For GaAs (zinc blende), the aim is to find the share of Ga replaced by B at which the transverse speed of sound comes to 3.3 km/s within 0.1 km/s. Calculations with PET-OMAD-S, carried out in UPET 0.3.1, settle the matter. The search is confined to the settings 0, 25, 50, 75 and 100 %, since these are the only ones at which a run can be made.

Starting at 25 %, one obtains 2.8 km/s. The value so far lies below the target, but one run alone does not reveal the direction in which to move, so a second is made at 75 %, giving 3.8 km/s.

On a linear estimate based on the last two runs the target lies at roughly 50 %. Of the settings available, 50 % comes closest, and there the result is 3.3 km/s. The run at 50 % gives 3.3 km/s, which lies within the tolerance, so 50 % is the answer.

The table below summarises the full sequence of runs just described, from the first to the last.

```
share replaced (%),transverse speed of sound (km/s)
25,2.8
75,3.8
50,3.3
```